Among 12 crystals of space group P-3m1, I searched for one with a density within 0.10 g/cm³ of 7.39 g/cm³, calculating the candidates one at a time with LDA in Quantum ESPRESSO 7.5.

Below, each candidate is listed with its known mean atomic mass.

| candidate | mean atomic mass (u) |
|---|---|
| CdPb2S3 | 103.8 |
| BaSr2Ti3O9 | 40.0 |
| MoTeSe | 100.8 |
| Sc2VN3 | 30.5 |
| HfSnSe4 | 102.2 |
| VCrMo2N4 | 43.9 |
| Si3C | 24.1 |
| MnCdTe2 | 105.6 |
| Be2AlRh3 | 59.0 |
| TaAl | 104.0 |
| Y2InN3 | 55.8 |
| Zr4Al2CN | 55.6 |

I relied on a trend seen in earlier results for crystals of space group P-3m1: where the mean atomic mass is higher, the density is mostly higher as well. A first run for HfSnSe4 gives 7.07 g/cm³. The result lies below the target, so the next candidate was MnCdTe2, with a higher mean atomic mass of 105.6 u. Its result is 7.33 g/cm³. This is the crystal sought, with a value that matches 7.39 g/cm³ within the tolerance.